Finding the biaxial strain in the (0001) plane that gives GaIn3O6 (R3) the wanted strain normal to the plane

For GaIn3O6 (R3) we search for the biaxial strain in the (0001) plane that gives a strain normal to the plane of 1.497 % within 0.100 %. Each run is a PBEsol calculation in VASP. Only -1.5, -0.75, +0.75 and +1.5 % are available as settings for a run.

Our first setting is -0.75 %. It gives 0.757 %.

Our last value was too low, and since a crystal that is stretched in a plane usually gets thinner across it, we know where to look next. The run at -1.5 % gives 1.536 %.

That is close enough to 1.497 % to count, so the search ends after two runs.

The setting that would give exactly 1.497 % lies, by interpolation, near -1.462 %.